Finding the share of Se replaced by Te at which PtSeS (single layer) reaches a target band gap

The goal is a band gap of 2.261 eV for PtSeS (single layer), within 0.070 eV, by adjusting the share of Se replaced by Te. The runs below were done with GLLB-SC in GPAW 26.7.0. Before these calculations, the structures had been relaxed with a different method, PBEsol. Runs can be set up at 0, 25, 50 and 75 %, but not at any setting other than these.

A first run at 0 % comes out at 2.402 eV.

At an end of the range, the first value was too high. There is nothing further out to try, so the search steps inward to 50 %, where the value is 1.728 eV.

With the target between the values at 0 % and 50 %, the next setting is 25 %. The result is 2.064 eV.

The neighbouring settings 0 % and 25 % give results on either side of 2.261 eV, but both miss the tolerance, and there is nothing in between to try. The better of the two is 0 %, with 2.402 eV. Linear interpolation between them suggests the target would be reached at about 10 %.